The aim is to find which of 11 crystals of two elements has a mean nearest-neighbour distance of 2.534 Å, within 0.020 Å. The mean nearest-neighbour distance is calculated with PBE in VASP 6.6.1, one candidate at a time.

The table lists the known mean atomic mass of every candidate.

```
candidate,structure,mean atomic mass (u)
Al3Cu,P4/mmm,36.12
Os3Si,Fm-3m,149.69
AlF3,ReO3 type,20.99
Hf3C2,P6_3/mmc,111.90
ZnCu,CsCl type,64.46
Al2Pd,antifluorite,53.46
Pd2Pt,Cmcm,135.97
CrSi,P6_3/mmc,40.04
GeSb7,R3m,115.62
Ge5Sn,C2/m,80.31
CdF2,Pbcn,50.14
```

For crystals of two elements, earlier results show mean atomic masses and mean nearest-neighbour distances rising together in most cases, and the choice of candidates follows this. CdF2 comes first and gives 2.235 Å. The result is too low. Next is Ge5Sn, whose mean atomic mass is higher (80.31 u), giving 2.521 Å. This crystal satisfies the target within tolerance and is the one sought.